### MnCuSb (I-4m2) and strain along [001] under uniaxial stress: a step-by-step search for a wanted transverse strain

In this example we want to find the strain along [001] under uniaxial stress at which the transverse strain of MnCuSb (I-4m2) comes to −0.68 %, within 0.07 %. We answer this with calculations using PBEsol in VASP 6.6.1. Only -2, -1, +1 and +2 % are available as settings for the runs, and any answer must be chosen from among them.

To get started, we calculate at +1 % and obtain −0.36 %.

With a value that is too high, we can use what physics tells us to pick the next setting. In this case a crystal that is stretched in one direction usually shrinks across it, which points toward +2 %, and that setting gives −0.71 %.

That is close enough to −0.68 %, so the answer is +2 %, where the value is −0.71 %. Altogether we needed two runs.